Question: at what strain along [100] under uniaxial stress does the volume per atom of Ga2In3Sb5 (Cm) reach 31.935 Å³, within 0.040 Å³? I answered this with PBEsol calculations in VASP. The setting can only take the values -2.4, -1.2, 0, +1.2 and +2.4 %.

At +1.2 % the result is 32.337 Å³. Current result: too high. Stretching a crystal usually gives it more volume, so the correction points one way, and 0 % is the next run. It gives 32.114 Å³.

Fitting a line through the last two results puts the target near -1.0 %. I ran the nearest setting, -1.2 %: 31.927 Å³. That is within the tolerance of the target, so the search stops here after three runs.